Question: at what strain along [001] under uniaxial stress does the mean nearest-neighbour distance of NaY2Zn8In (Pmm2) reach 2.7209 Å, within 0.0007 Å? I answered this with CHGNet 0.3.0 calculations in the chgnet package. Only -0.8, 0, +0.8 and +1.6 % can be run, and nothing in between.

Starting at 0 % gives 2.7231 Å. The value so far is too high. Since stretching a crystal usually moves its atoms apart, the next setting to try is -0.8 %, which gives 2.7196 Å. The target of 2.7209 Å falls between the results for -0.8 % and 0 %, which are adjacent settings, and both miss it by more than the tolerance. Best available: -0.8 %, giving 2.7196 Å. A straight line between the two reaches the target near -0.50 %.